We determine, with PBE in VASP, the biaxial strain in the (001) plane at which W2MoSi6 (C2/m) attains a mean nearest-neighbour distance of 2.5259 Å to within 0.0040 Å. The accessible settings are restricted to -4.5, -3, -1.5 and 0 %.

A first calculation at 0 % yields 2.6098 Å. Because stretching a crystal usually moves its atoms apart, a value that is too high points to −3 %. It gives 2.5545 Å.

A linear estimate from the last two runs points to about −4.6 %. We run the nearest setting, −4.5 %, and obtain 2.5250 Å. With this result within tolerance, the search for 2.5259 Å ends.

The complete sequence of runs is given in the following table.

| strain (%) | mean nearest-neighbour distance (Å) |
|---|---|
| 0 | 2.6098 |
| −3 | 2.5545 |
| −4.5 | 2.5250 |